**Finding the strain along [010] under uniaxial stress that gives ZrHf3O8 (Pmm2) a chosen density**

At what strain along [010] under uniaxial stress does the density of ZrHf3O8 (Pmm2) reach 9.145 g/cm³, within 0.004 g/cm³? Calculations with SevenNet-l3i5 in SevenNet 0.13.0 answer this. We may pick from 0, +1, +2 and +3 %. No other setting can be run.

Run one is at 0 %. It yields 9.173 g/cm³. We know that stretching a crystal usually lowers its density. The current value is too high. This points to +1 % as the next setting. The result is 9.146 g/cm³. Target reached: +1 % gives 9.146 g/cm³. The search needed two runs.